A bulk modulus of 256.40 GPa, within 7.00 GPa, is the target for a search among 13 crystals of space group P-3m1. The calculations use PET-OMat-S in UPET, one candidate after another. Earlier calculations give the mean nearest-neighbour distance of each candidate:

| candidate | mean nearest-neighbour distance (Å) |
|---|---|
| VMnP2 | 2.33 |
| Al6Co2Ni | 2.44 |
| Ba2MgS3 | 2.98 |
| Sr2MgS3 | 2.86 |
| TaV5Si2C4 | 2.14 |
| TaNbC | 2.19 |
| In4Au3Sn2 | 2.90 |
| CrNiP2 | 2.31 |
| PdPtSn2 | 2.77 |
| Mn2Fe | 2.50 |
| In2Cu9Sn | 2.72 |
| CaV2As2 | 2.59 |
| Ti2AlN3 | 2.07 |

Among crystals of space group P-3m1, a larger mean nearest-neighbour distance has mostly gone with a lower bulk modulus in earlier results, and the search uses this as a guide.

1. The search starts with CrNiP2, which gives 159.54 GPa.
2. This is too low, so the next candidate has a smaller mean nearest-neighbour distance: TaV5Si2C4, at 2.14 Å. It gives 217.64 GPa.
3. The value is too low. With a smaller mean nearest-neighbour distance of 2.07 Å, Ti2AlN3 is next and gives 260.04 GPa.

The result lies within the tolerance, so this crystal is the one sought. The search took three runs.